This search targets an ionisation energy of 5.698 eV, within 0.002 eV, for ZnHgSeS (R3m), varying the thickness of a film with (11-20) faces. All runs use PBEsol in the unnamed plane-wave code. Calculations are available only at the following settings: 4.1, 8.1, 12.2 and 16.3 Å.

A first calculation at 12.2 Å gives 5.645 eV.

Too low so far. The direction cannot be inferred from a single run, so the next run is at 8.1 Å, with a result of 5.698 eV.

This is within the tolerance, and the search was stopped after two runs.